**Li2AuBi (F-43m): finding the pressure that gives a target mean nearest-neighbour distance**

Using PBEsol in VASP, we searched for the pressure at which Li2AuBi (F-43m) has a mean nearest-neighbour distance of 2.83 Å, within 0.01 Å. Only 0, 2.5, 5 and 7.5 GPa are available as settings for the runs.

The first run, at 0 GPa, gives 2.90 Å.

It is known that pressure usually brings the atoms closer together. The result so far was too high, so the next setting was 5 GPa. This gave 2.83 Å.

The target was 2.83 Å, and this result is within the tolerance. The search ended after two runs.